I looked for the pressure at which the density of Li2Sn2C3 (R3m) hits 4.739 g/cm³ (tolerance 0.020 g/cm³), using PET-OMat-S in UPET. Runs are only available at 0, 2, 4 and 6 GPa.

A first run at 6 GPa gives 5.062 g/cm³.

Since pressure raises the density and the value so far is too high, 2 GPa is the next setting to try. It gives 4.859 g/cm³.

A linear estimate from the last two runs points to about -0.4 GPa, so I ran the nearest setting, 0 GPa: 4.744 g/cm³.

That is within the tolerance, so the search stops here.